**Identifying a crystal with a chosen transverse speed of sound among crystals that contain sulfur**

Using PET-OMAD-S in UPET, we calculate the transverse speed of sound of 14 crystals that contain sulfur in sequence until one reaches 1.925 km/s within 0.050 km/s. The following table gives the known mean atomic mass of every candidate.

```
candidate,structure,mean atomic mass (u)
TaInSe2S2,P2_1/c,86
LuS,rock salt,104
InTlTeS4,I-4,82
GaInSeS,P2_1,74
SrMoS4,I4_1/a,52
SiS2,I-42d,31
ScAgTeS,Pmm2,78
Zn2CdTeS2,P3m1,72
Mg6Te2SeS3,P31m,48
Cd4Se3S,P-43m,90
MgCuS2,C2/m,38
Cd2SeS,P-4m2,84
Mg5TeSe2S2,Cm,47
Li2HgSnSe3S,Cm,75
```

For crystals that contain sulfur, a lower transverse speed of sound has mostly been found together with a higher mean atomic mass, and the selection relies on this. We start with InTlTeS4, which gives 1.500 km/s. To raise the result, the search moves to a lower mean atomic mass with GaInSeS (74 u), which gives 1.915 km/s. This is the crystal sought, and the search ends after two runs.